Among 11 crystals that contain gallium, we look for one with an elastic constant C44 of 26.97 GPa, within 2.00 GPa. Each candidate is calculated in turn, using PET-OMat-S in UPET.

Earlier calculations give the following values of mean nearest-neighbour distance for the candidates.

| candidate | structure | mean nearest-neighbour distance (Å) |
|---|---|---|
| Ga4Fe | Im-3m | 2.413 |
| ScGaBi2O6 | R3 | 2.077 |
| Al5Ga2N7 | R3m | 1.911 |
| GaInSbP | R3m | 2.558 |
| Ga3InN4 | P3m1 | 1.985 |
| Ga4In2Sb3As3 | P3m1 | 2.614 |
| VGaCu2Se4 | I-4 | 2.437 |
| GaInSb2 | R3m | 2.741 |
| Al2GaP3 | P3m1 | 2.383 |
| Ga5C3N | P6_3mc | 1.992 |
| Cr6GaPb | Pm-3 | 2.224 |

Earlier results for crystals that contain gallium show that those with a larger mean nearest-neighbour distance mostly have a lower elastic constant C44. This guides the choice of the next candidate.

We calculate Cr6GaPb first and obtain 56.13 GPa. The result lies above the target. We therefore move to GaInSbP, with a larger mean nearest-neighbour distance of 2.558 Å, and obtain 24.94 GPa. The result lies below the target. We therefore move to VGaCu2Se4, with a smaller mean nearest-neighbour distance of 2.437 Å, and obtain 25.85 GPa. Since the result lies within the tolerance, this is the crystal sought and no further candidates need checking.